# Matching a wanted shortest interatomic distance within crystals of two elements

Among 10 crystals of two elements, one with a shortest interatomic distance of 2.91 Å, within 0.02 Å, is sought. Calculations use r2SCAN+rVV10 in the unnamed plane-wave code, for one candidate at a time.

The mean atomic mass of each candidate is already known. The table lists it.

```json
[
  {"candidate": "SnSe (GeS type)", "mean atomic mass (u)": 98.8},
  {"candidate": "CeO2 (CdI2 type)", "mean atomic mass (u)": 57.4},
  {"candidate": "CrCl3 (R-3)", "mean atomic mass (u)": 39.6},
  {"candidate": "InSe (P6_3/mmc)", "mean atomic mass (u)": 96.9},
  {"candidate": "Tl2S (P-3m1)", "mean atomic mass (u)": 146.9},
  {"candidate": "Bi2Te3 (tetradymite)", "mean atomic mass (u)": 160.2},
  {"candidate": "TiSe2 (CdI2 type)", "mean atomic mass (u)": 68.6},
  {"candidate": "NiCl2 (R-3m)", "mean atomic mass (u)": 43.2},
  {"candidate": "CoBr2 (CdI2 type)", "mean atomic mass (u)": 72.9},
  {"candidate": "WSe2 (2H-MoS2 type)", "mean atomic mass (u)": 113.9}
]
```

Among crystals of two elements, earlier results link a higher mean atomic mass to a larger shortest interatomic distance in most cases. This guides the search. We start with CeO2. The calculated shortest interatomic distance is 2.26 Å. Since the result is too low, Bi2Te3 comes next. Its mean atomic mass of 160.2 u is higher. The calculation gives 3.06 Å. By a straight line through the last two results, the target needs a mean atomic mass of about 140.9 u. We pick Tl2S, whose mean atomic mass of 146.9 u is closest. It gives 2.91 Å. This is the crystal that was looked for. The search took three runs.